Calculations with GFN1-xTB in tblite 0.8.0 serve to find the biaxial strain in the (001) plane that brings the mean nearest-neighbour distance of Ga3AlAs4 (P-4m2) to 2.477 Å, to within 0.001 Å. Calculations are available only at -1, 0, +1 and +2 %, so the answer must be chosen from these settings.

The first run, at −1 %, gives 2.461 Å. Because stretching a crystal usually moves its atoms apart, a value that is too low calls for a move to +1 %. That setting gives 2.477 Å. The target of 2.477 Å is thereby reached within the tolerance, after two runs in total.